# Exercise: screening crystals that contain aluminium by minimum direct gap

We look for a crystal with a minimum direct gap of 5.2 eV, give or take 0.1 eV, among 10 crystals that contain aluminium. The calculations use WC in SIESTA and are done for one candidate at a time. The atomic positions and cell shapes come from an earlier relaxation with PBEsol.

The table below lists the candidates with their mean atomic mass, which is already known.

\begin{tabular}{lr}
\hline
candidate & mean atomic mass (u) \\
\hline
Al2SbP (P3m1) & 51.67 \\
LaAl2BiO6 (P-3m1) & 49.78 \\
YAlO3 (Imma) & 32.78 \\
MgAl2O4 (spinel) & 20.32 \\
LaYAl2O6 (P-3m1) & 37.78 \\
NaAlO2 (Fd-3m) & 20.49 \\
AlBiO3 (R3m) & 56.79 \\
Sc2AlInN4 (P2/m) & 35.97 \\
NbAlO4 (P-4m2) & 30.65 \\
GaAlAs2 (P3m1) & 61.64 \\
\hline
\end{tabular}

We can be guided by a trend seen before in crystals that contain aluminium: those with a higher mean atomic mass mostly have a smaller minimum direct gap. Our first choice is Sc2AlInN4, which gives 1.4 eV. The result is below the target. The next candidate should have a lower mean atomic mass, so we take MgAl2O4 (20.32 u) and obtain 5.2 eV. The result fits the target of 5.2 eV, so this is the crystal we wanted. In all, the search took two runs.